This search finds the biaxial strain in the (001) plane that brings the density of BaNaCeAsO6 (F-43m) to 6.20 g/cm³, with a tolerance of 0.02 g/cm³. All runs were done with PBEsol in VASP 6.6.1. Keep in mind that the calculations are available at -4.5, -3, -1.5 and 0 % and at no other settings.

At 0 %, the result is 5.83 g/cm³.

At this point the result is too low. It is known that stretching a crystal usually lowers its density. Following that, the next run uses -3 %, and the value there is 6.08 g/cm³.

Fitting a straight line to the last two runs gives about -4.4 %. The nearest available setting, -4.5 %, yields 6.20 g/cm³.

This falls inside the tolerance, so no further runs are needed. In total the search took three runs.